### Finding the share of Si replaced by Cu at which CoSi2 (fluorite) reaches a given density of states near the Fermi level

We want to find the share of Si replaced by Cu that brings the density of states near the Fermi level of CoSi2 (fluorite) to 0.449 states/eV per atom, with a tolerance of 0.050 states/eV per atom, using rev-vdW-DF2 calculations in VASP 6.6.1. The calculations were done on structures relaxed beforehand with a separate method, PBE. In this exercise the calculations can be carried out only at the settings 0, 12.5, 62.5, 87.5 and 100 %, so the answer must be chosen from among these values.

A first calculation at 100 % yields 1.352 states/eV per atom. With the first setting taken from one end of the range, the value it gives is too high, and so the search can only continue in one direction. Moving on to 62.5 %, we obtain 0.787 states/eV per atom. Since the last step helped but fell short, we go on to 0 %, which gives 0.342 states/eV per atom. The straight line through the two latest runs meets the target at about 15 %. Taking the nearest available setting, 12.5 %, we find 0.481 states/eV per atom. The result lies within the tolerance, and the search for 0.449 states/eV per atom is complete after four runs.

For reference, every run from this exercise is collected in the following table in the order it was carried out.

```
share replaced (%)  DOS within 0.4 eV of the Fermi level (states/eV per atom)
100                                                                     1.352
62.5                                                                    0.787
0                                                                       0.342
12.5                                                                    0.481
```